# The density of crystals that contain fluorine and the closest match to a target

Which of 16 crystals that contain fluorine has a density of 15.4 g/cm³, within 0.3 g/cm³? The density is calculated with PBE in the unnamed plane-wave code, one candidate at a time. Known values of the mean atomic mass for all candidates:

```
candidate          mean atomic mass (u)
BaF2 (rutile)                        58
KF (WC type)                         29
HfF2 (P4/nmm)                        72
In3F (Cu3Au type)                    91
EuAgSeF (P4/nmm)                     89
Be3TeF4 (P1)                         29
Pt2F (P6/mmm)                       136
InAg2F5 (P6/mmm)                     53
PbF2 (CdI2 type)                     82
Ge5F (Cmmm)                          64
Zn3CdF4 (Pm-3m)                      48
Si2F3 (P6/mmm)                       23
NaCdF4 (P4/mmm)                      35
CdF2 (R-3m)                          50
V3F (R-3m)                           43
TiCuF4 (P-42m)                       31
```

The search is guided by a trend seen in earlier results for crystals that contain fluorine: where the mean atomic mass is higher, the density is mostly higher as well.

For the first candidate, In3F, the density comes out as 6.4 g/cm³. The value is too low. With a higher mean atomic mass of 136 u, Pt2F is next and gives 15.4 g/cm³. This crystal meets the target of 15.4 g/cm³ within the tolerance and is the one that was looked for.